## Finding the biaxial strain in the (0001) plane at which Ga2In3As3P2 (R3m) has the desired density

This search concerns Ga2In3As3P2 (R3m): which biaxial strain in the (0001) plane brings its density to 5.07 g/cm³, within 0.01 g/cm³? Each run is a calculation with PBEsol in the unnamed plane-wave code. Calculations are possible at -0.5, 0, +0.5 and +1 % and at no other settings.

A first run is made at 0 %. It gives 5.15 g/cm³. It is known that stretching a crystal usually lowers its density. With the current value too high, this points to +1 % as the next setting, which gives 5.07 g/cm³. The result lies within the tolerance of the target value, so the search is complete after two runs.